The question here is at which pressure the density of La2SnS2N2 (P-6m2) reaches 5.786 g/cm³, within 0.009 g/cm³. We answer it with PBEsol calculations in VASP. The choice is limited to 0, 1, 2 and 3 GPa. Runs at other settings are not possible.

Our starting point is 2 GPa, which gives 5.905 g/cm³. The result so far is too high, and pressure raises the density. On that basis the search continues with 1 GPa, which returns 5.846 g/cm³.

Following a straight line through the last two runs leads to roughly 0.0 GPa. The closest available setting, 0 GPa, yields 5.784 g/cm³. That is close enough to the target of 5.786 g/cm³, and the search stops after three runs.